For Ba2TiSnO6 (P4/mmm), the biaxial strain in the (001) plane that gives a mean nearest-neighbour distance of 2.1697 Å within 0.0006 Å is determined with PBEsol, using VASP. Runs are possible only at the following settings: -0.5, 0, +0.5 and +1 %.

The first run, at 0 %, gives 2.1661 Å.

Because stretching a crystal usually moves its atoms apart, and the value so far is too low, the search was moved to +0.5 %. A value of 2.1699 Å was found. The result is close enough to 2.1697 Å, so the search is ended. In total, two runs were made.